The target was an electron affinity of 5.7 eV, within 0.1 eV, among 10 films that contain chlorine. Calculations used r2SCAN in VASP, one candidate at a time. Structure relaxation had been done earlier with PBE. For reference, the candidates' band gaps from earlier calculations were as follows.

```
candidate        crystal structure                   film  band gap (eV)
KCl(110)                 CsCl type                 16.3 Å           5.06
YClO(100)                   P4/nmm                  9.8 Å           4.88
AgCl(001)                rock salt                 16.8 Å           1.53
K2HCl(11-20)                  R-3m                  4.3 Å           3.78
NaCl(110)                rock salt                 18.1 Å           5.14
CsClO3(100)                 Pmn2_1                 16.4 Å           5.75
CsMgICl2(11-20)                  –  7 Å, I at the surface           4.20
BaCl2(110)                fluorite                 12.9 Å           5.47
K2PdCl6(111)                 Fm-3m                 17.2 Å           1.46
Rb2TeCl6(111)                Fm-3m                 12.2 Å           2.95
```

Earlier data on films that contain chlorine linked a larger band gap with a smaller electron affinity in most cases. This relation, limited to films that contain chlorine, directed the search. The search began with K2HCl(11-20), which gave 0.5 eV. The result lay below the target. The next candidate, K2PdCl6(111), had a smaller band gap (1.46 eV) and gave 5.7 eV. The match was found here, after two runs.